Exercise: at which biaxial strain in the (001) plane does the mean nearest-neighbour distance of MgZnCd2S4 (Pm) reach 2.4335 Å, within 0.0020 Å? We answer this with PET-OMat-S calculations in UPET. Consider only -1.2, 0, +1.2 and +2.4 %, since runs at any other setting are not possible here.

At 0 %, the calculation yields 2.4428 Å. The value so far is too high. Since stretching a crystal usually moves its atoms apart, the next setting is −1.2 %. It gives 2.4330 Å. The value is accepted. In total, two runs were made.